# Finding the share of W replaced by Mo that gives W3Si5Ge (Cm) a chosen volume per atom

The task here is to find the share of W replaced by Mo at which the volume per atom of W3Si5Ge (Cm) comes to 13.63 Å³, within 0.01 Å³. We answer it by calculation with PBEsol in VASP 6.6.1. Only a discrete set of settings can be examined here, namely 0, 33.3, 66.7 and 100 %.

A first calculation at 66.7 % yields 13.57 Å³. Too low, then. To learn which way the value moves, a second run is made at 0 %, yielding 13.63 Å³. This lies within the tolerance of the target, so the search ends after two runs.